Finding a crystal with a chosen minimum direct gap among crystals of space group Pmmn

This section searches 12 crystals of space group Pmmn for a minimum direct gap of 4.397 eV, with a tolerance of 0.100 eV. The minimum direct gap is calculated for each candidate in turn, with HSE06 in VASP. Before these calculations, the structures were relaxed with a different method, r2SCAN. The table below gives the mean atomic mass of every candidate, which is known in advance.

```
candidate  mean atomic mass (u)
Rb3AuGe4                     93
Cd2SeS                       84
HfTiO4                       48
ScGaN2                       36
MgZnO2                       30
Ta2O5                        63
ScAlN2                       25
ScInN2                       47
YScN2                        40
Cs3AuGe4                    111
K3AuGe4                      76
CaMgO2                       24
```

Earlier results for crystals of space group Pmmn show that those with a higher mean atomic mass mostly have a smaller minimum direct gap. This guides the choice of the next candidate.

Starting with Cs3AuGe4, the minimum direct gap comes out at 1.496 eV. To bring the value up, a crystal with a lower mean atomic mass is chosen: Ta2O5, at 63 u. It gives 4.462 eV. This is the crystal the search was looking for, found after two runs.